## The maximum lasting d-shell moment of crystals that contain gallium and the choice of a crystal

Here the search runs over 12 crystals that contain gallium. The aim is a maximum lasting d-shell moment of 2.7 μB, within 0.1 μB, and each candidate is calculated separately with PBEsol+DMFT in w2dynamics. The geometry of each crystal comes from an earlier relaxation with PBEsol, which is a different method from the one used here. DMFT describes the paramagnet at 600 K.

For each candidate, the maximum instantaneous d-shell moment is already known from previous calculations, and the table below gathers them.

```
candidate          max. instantaneous moment of a d shell (μB)
GaCo4Ru3 (P4/mmm)                                          1.6
GaCo3Ge2 (P6/mmm)                                          1.4
TiZnGaIr (F-43m)                                           1.6
Li2GaRh (F-43m)                                            1.1
MgTiGaIr (F-43m)                                           1.6
LuGa5Co (P4/mmm)                                           1.4
MnGa4 (Im-3m)                                              2.0
GaCo (CsCl type)                                           1.4
TiGa12 (Im-3)                                              1.7
MnGaNi2 (I4/mmm)                                           3.5
GaFe3 (P6_3/mmc)                                           2.2
GaFe2AgTe4 (C2)                                            2.9
```

Within crystals that contain gallium, earlier results show a larger maximum instantaneous d-shell moment mostly paired with a larger maximum lasting d-shell moment, and this is what guides the choice here.

We begin with MgTiGaIr and obtain 0.0 μB.

Too low. Following the rule of thumb, we choose MnGaNi2, whose maximum instantaneous d-shell moment of 3.5 μB is larger, and find 3.3 μB.

To bring the value down, we move to a smaller maximum instantaneous d-shell moment and take GaFe3, at 2.2 μB. The calculation gives 1.5 μB.

A linear estimate from the last two results places the target near a maximum instantaneous d-shell moment of 3.1 μB. The closest candidate left is GaFe2AgTe4, with 2.9 μB. It yields 2.7 μB.

GaFe2AgTe4 meets the target with 2.7 μB, after four runs.